## Finding the biaxial strain in the (110) plane that gives InP (zinc blende) a chosen strain normal to the plane

Which biaxial strain in the (110) plane gives InP (zinc blende) a strain normal to the plane of -1.21 %? A deviation of up to 0.20 % is accepted. The strain normal to the plane is calculated with Vashishta in LAMMPS. The available settings are -2, -1, +1 and +2 %. No others can be computed.

At +1 %, the result is -0.83 %. So far the result is too high. We know that a crystal that is stretched in a plane usually gets thinner across it. That points to +2 %, which gives -1.60 %. Result of the search: no setting fits. -1.21 % sits between the values for the neighbours +1 % and +2 %, and both are too far off. The nearer is +1 %, at -0.83 %. Joining the two results by a straight line gives about +1.5 %.